Calculations with LDA, performed in Quantum ESPRESSO 7.5, were used to establish at which biaxial strain in the (100) plane the volume per atom of La2ScAlO6 (C2/m) came to 11.829 Å³ within a tolerance of 0.030 Å³. Only the settings -1.5, 0, +1.5 and +3 % were accessible to the calculations.

At 0 %, the initial calculation yielded 11.605 Å³.
The current value was too low, and because stretching a crystal usually gives it more volume, the search turned to the side this implied. At +1.5 % the result was 11.824 Å³.
As this was within the tolerance, the search stopped at that point.